For CaS (rock salt), we looked for the share of S replaced by Se at which the density was 3.57 g/cm³, give or take 0.06 g/cm³. We ran PET-MAD-S 1.6+D3(BJ) in UPET 0.3.1 at one setting after another. We could only run calculations at 0, 25, 50, 75 and 100 %, so we limited the search to these settings.

We began with a run at 100 %, which gave 3.84 g/cm³.
We had started at one end of the range, and the result there was already too high. Because no setting lay further out on that side, the search could only continue in the other direction. The next run used 50 % and returned 3.28 g/cm³.
A linear estimate from the last two runs put the target near 76 %. We used 75 %, the closest setting we could take, and obtained 3.57 g/cm³.
Since this was close enough to the target of 3.57 g/cm³, no further runs were needed.